**Finding a suitable band gap among crystals of space group Imm2 that contain sulfur**

Among 14 crystals of space group Imm2 that contain sulfur, we look for one with a band gap of 2.4 eV, within 0.1 eV. The band gap is calculated with GLLB-SC using GPAW 26.7.0, for one candidate after another. These calculations start from structures that had been relaxed with PBEsol, not with the method used for the values themselves.

For each candidate we already know the mean atomic mass, as the following table shows.

```
candidate   mean atomic mass (u)
Cd5SeS4                    76.93
Cd5TeSe2S2                 91.17
CaZn2SeS2                  52.32
ZnCd2S3                    64.40
Zn2CdSeS2                  64.38
Zn2BeSeS2                  47.14
Cd3Te2S                   104.08
Cd3Se2S                    87.87
Cd2HgS3                    86.93
CsTlP2S6                   59.16
MgZn2SeS2                  49.69
Zn5TeSe2S2                 67.66
ZnCd2SeS2                  72.22
Zn3SeS2                    56.54
```

For crystals of space group Imm2 that contain sulfur, a higher mean atomic mass has mostly gone together with a smaller band gap in earlier results. We use this to decide which candidate to try.

For the first candidate, Cd2HgS3, the band gap is 1.5 eV. As the value falls short of the target, a crystal with a lower mean atomic mass is chosen next. This is ZnCd2SeS2, at 72.22 u, and the result is 2.3 eV. That is close enough to 2.4 eV, and the search ends with this crystal.